Screening minimum direct gaps of crystals that contain lithium

The aim is a minimum direct gap of 5.3 eV, within 0.2 eV, among 11 crystals that contain lithium. Each candidate gets its own WC calculation in ABINIT. Structures were relaxed beforehand with PBE.

Already available for every candidate is the mean atomic mass, listed here.

```
candidate,structure,mean atomic mass (u)
Li2HIO,Pnma,31.56
LiNbO3,R3c,29.57
LiNbO3,R-3c,29.57
LiAuO,Fddd,73.30
LiNbSe3,R3c,67.35
Na3Li3Sb2,P3m1,41.66
LiPSe2,Cc,48.96
Li5Br4Cl,I4/mmm,38.98
LiNbS3,R3c,39.21
Li2HClO,Pnma,13.27
Li4PbSe2I2,P4/mmm,71.86
```

Guiding the choice: in earlier results for crystals that contain lithium, those with a higher mean atomic mass mostly had a smaller minimum direct gap.

Starting with LiNbSe3, the result is 0.5 eV. Too low. Next is Li2HClO, which has a lower mean atomic mass (13.27 u), giving 5.2 eV. Found it. This crystal meets the tolerance after two runs.